This search looks for the thickness of a film with (010) faces that brings the density of states near the Fermi level of WSiGe (Pmmn) to 0.607 states/eV per atom (tolerance 0.020 states/eV per atom). Calculations use r2SCAN in the unnamed code. Structures come from an earlier relaxation with PBE. The available settings are limited to 4, 8.1, 12.1 and 16.1 Å, and the answer must be sought among these.

We started at 4 Å and got 1.043 states/eV per atom. Since the first run already used an extreme setting and its value was too high, the search can only move one way. 12.1 Å is next and gives 0.541 states/eV per atom.

The target lies between the results at 4 Å and 12.1 Å, so next we tried 8.1 Å, in between. It gives 0.598 states/eV per atom. Close enough to 0.607 states/eV per atom, so we're done.